Locating the target band gap in a screen of crystals that contain hydrogen

We look for a crystal among 15 crystals that contain hydrogen with a band gap of 1.9 eV, to within 0.2 eV. Each run covers one candidate, with PBEsol in the unnamed plane-wave code. For guidance, the table gives the mean atomic mass of every candidate, already known.

```
candidate         structure  mean atomic mass (u)
RbH               rock salt                 43.24
Mg2H2O3               P-3m1                 14.09
MgH2                   Pbcn                  8.77
NaH             zinc blende                 12.00
KH                NiAs type                 20.05
MoH2               fluorite                 32.66
RbSnH3     cubic perovskite                 41.44
CaH2O2                P-3m1                 14.82
NaOH                   Cmcm                 13.33
MgO2H2                P-3m1                 11.66
AlOOH                Pmn2_1                 15.00
KSnH3      cubic perovskite                 32.17
BaHCl                P4/nmm                 57.93
V2H                    C2/m                 34.30
Lu2MgH6               P-3m1                 42.25
```

The choice is guided by earlier results for crystals that contain hydrogen: there, a higher mean atomic mass mostly means a smaller band gap.

The first candidate is Mg2H2O3, with a band gap of 3.9 eV. This is too high, so next is a crystal with a higher mean atomic mass: KSnH3, with 32.17 u. It gives 0.0 eV. The last two results, joined by a straight line, point to a mean atomic mass near 23.36 u. Among those left, KH at 20.05 u is closest, and it gives 3.2 eV. With all three runs done, the search has not reached its target of 1.9 eV. The mean atomic mass sought should fall between 20.05 u and 32.17 u, as the results and the search rule indicate, but the untried candidates all lie outside that range. The closest value, 3.2 eV, belongs to KH.